The task is to find the strain along [110] under uniaxial stress that brings the volume per atom of InP (zinc blende) to 26.46 Å³, within 0.02 Å³, with PBE calculations in VASP 6.6.1. No settings other than -3, -2, -1 and 0 % were accessible to the calculations.

Starting at −1 %, the result is 26.32 Å³. The result is too low, and because stretching a crystal usually gives it more volume, the search moves to 0 %, where the value is 26.45 Å³. With this value inside the tolerance, no further runs are needed.